Among 13 crystals that contain sulfur, one is sought whose density equals 5.15 g/cm³ within 0.30 g/cm³. Each candidate is calculated in turn with PET-OMAD-S in UPET.

For all candidates, the mean atomic mass is available in advance, as shown below.

| candidate | structure | mean atomic mass (u) |
|---|---|---|
| TaBiS2 | R-3m | 113.51 |
| Sr2TeS | P4/mmm | 83.72 |
| K3Na5S4 | P-43m | 30.04 |
| AuBiS2 | P3m1 | 117.52 |
| Zn8SeS7 | P3m1 | 51.65 |
| CsLuS2 | R-3m | 93.00 |
| Pb7Te3Se3S | Cm | 150.16 |
| Mg4ZnHgSe2S4 | Cm | 54.11 |
| KCSN | Pbcm | 24.29 |
| Cd2Sn4Se3S3 | P2/m | 86.06 |
| Li8SO3 | Pm-3m | 11.30 |
| Ba4TeS3 | Pm-3m | 96.64 |
| RbInS2 | I-42d | 66.10 |

Earlier results for crystals that contain sulfur show that those with a higher mean atomic mass mostly have a higher density. This guides the choice of candidates.

Starting with AuBiS2, the search obtains a density of 7.46 g/cm³.

Because the last result is too high, the search moves to a crystal with a lower mean atomic mass, namely Cd2Sn4Se3S3 (86.06 u). The result is 6.04 g/cm³.

The last two results, joined by a straight line, indicate a mean atomic mass of about 66.34 u. The next candidate is therefore RbInS2, whose mean atomic mass of 66.10 u is closest, and the calculation gives 3.70 g/cm³.

A straight line fitted to the previous two results reaches the target at a mean atomic mass of about 78.47 u. Of those not yet calculated, Sr2TeS (83.72 u) comes nearest and yields 4.40 g/cm³.

The search ended without a match. Judging from the results so far and the rule that guided the search, the sought crystal should have a mean atomic mass between 83.72 u and 86.06 u, but none of the untried candidates falls in that range. The closest result, 4.40 g/cm³, belonged to Sr2TeS.